The target is a surface energy of 1.995 J/m² for BeO (P4_2/mnm), with a tolerance of 0.004 J/m². The setting varied is the thickness of a film with (001) faces. Each run uses PBEsol in Quantum ESPRESSO 7.5. The set of possible settings was limited to 4, 6.7, 9.4 and 12.1 Å.

We begin at 12.1 Å. The result is 1.913 J/m². Since the first setting lies at one end of the range, a result that is too low leaves only one side open. The search moves to 9.4 Å. This run gives 1.914 J/m². The target has not yet been reached in this direction. We go on to 4 Å. The result is 1.997 J/m². The tolerance is met, and the search stops after three runs.